The question is which of 12 crystals that contain yttrium has a formation energy of −2.165 eV/atom, within 0.100 eV/atom. I calculated candidates one at a time using SevenNet-0 in SevenNet.

The mean nearest-neighbour distance of each candidate is already known from earlier calculations, and I list it in the table below.

| candidate | structure | mean nearest-neighbour distance (Å) |
|---|---|---|
| Y2Al2GaInN6 | P1 | 2.00 |
| YRu2Si2 | I4/mmm | 2.54 |
| Y2ScInN4 | Pmmm | 2.36 |
| YBi | rock salt | 3.17 |
| YScSi2O7 | C2/m | 1.74 |
| YAl2Ga2InN6 | Cm | 1.97 |
| YSc2N3 | P-3m1 | 2.31 |
| YPt5 | P6/mmm | 2.76 |
| LaGdY10 | Cm | 3.58 |
| LuYSn6 | P4/mmm | 3.31 |
| Y2Si3N4O3 | P-42_1m | 1.80 |
| Y2O3 | Ia-3 | 2.27 |

The choice follows a trend seen earlier among crystals that contain yttrium, where a larger mean nearest-neighbour distance mostly goes with a higher formation energy. First candidate: LaGdY10, with 0.004 eV/atom. Too high. I moved to Y2ScInN4, whose mean nearest-neighbour distance is smaller at 2.36 Å, and got −1.281 eV/atom. Above the target, so I went to a smaller mean nearest-neighbour distance. Y2Si3N4O3 (1.80 Å) gives −2.133 eV/atom. That matches the target of −2.165 eV/atom within the tolerance, so this crystal is the one, found after three runs.